Calculations with HSE06, performed in the unnamed plane-wave code, are used to determine the biaxial strain in the (11-20) plane at which CdTe (wurtzite) attains a density of 5.517 g/cm³, to within 0.009 g/cm³. The set of settings at which calculations were possible is limited to 0, +1, +2 and +3 %.

Calculated at 0 %, the value is 5.634 g/cm³. At this stage the result is too high. It is known that stretching a crystal usually lowers its density, and the search therefore moves to +2 %. This setting gives 5.514 g/cm³. With this result inside the tolerance, the search is complete after two runs. Interpolating between the calculated points, a value of exactly 5.517 g/cm³ would correspond to roughly +1.95 %.